### Picking a crystal by formation energy from crystals with the spinel structure

I look among 11 crystals with the spinel structure for one with a formation energy of -1.847 eV/atom, to within 0.080 eV/atom. Each candidate is calculated in turn with r2SCAN in VASP. For all candidates the mean atomic mass is known beforehand, as listed here:

| candidate | mean atomic mass (u) |
|---|---|
| Li2MoO4 | 25 |
| CaCo2O4 | 32 |
| MgRh2O4 | 42 |
| Ag2WO4 | 66 |
| Ag2MoO4 | 54 |
| NaTi2O4 | 26 |
| MgSc2S4 | 35 |
| ZnIn2Se4 | 87 |
| CaCo2S4 | 41 |
| CdAl2O4 | 33 |
| CaCo2Se4 | 68 |

For crystals with the spinel structure, earlier results suggest that the formation energy is mostly higher where the mean atomic mass is higher. I pick candidates on that basis.

For Li2MoO4, the first candidate, the formation energy is -2.364 eV/atom. Too low, so next a crystal with a higher mean atomic mass: CaCo2S4, at 41 u. It gives -0.817 eV/atom. Taking the last two results as a straight line, the target lies at a mean atomic mass near 30 u, so I calculate CaCo2O4 (32 u) next: -1.836 eV/atom. That is the one. I stop here.